What strain along [111] under uniaxial stress brings the density of IrTe2 (Pa-3) to 10.567 g/cm³? We accept anything within 0.009 g/cm³ and find it with PBE calculations in VASP 6.6.1. The settings we can run are -1.5, 0, +1.5 and +3 %, and those are the only ones available to us.

Starting at 0 %, we get 10.621 g/cm³. The value so far is too high. We know that stretching a crystal usually lowers its density, so the next setting should be on the side this points to. That is +3 %, and it gives 10.498 g/cm³. If we draw a straight line through the last two points, it hits the target near +1.3 %. So we run at +1.5 %, the closest available setting, and get 10.561 g/cm³. That falls within the tolerance, so we are done.

Laid out in order, the runs look like this.

| strain (%) | density (g/cm³) |
|---|---|
| 0 | 10.621 |
| 3 | 10.498 |
| 1.5 | 10.561 |